We seek the biaxial strain in the (001) plane at which the strain normal to the plane of K2Te (antifluorite) reaches -0.8 % within 0.2 %, using calculations with LDA in SIESTA 5.4.2. The accessible settings are limited to -2, -1, +1 and +2 %.

We start at -2 %, which gives 1.7 %.

The current value is too high, and a crystal that is stretched in a plane usually gets thinner across it. Accordingly, +1 % is tried next and yields -0.8 %.

This is within tolerance of the target, and the search ends.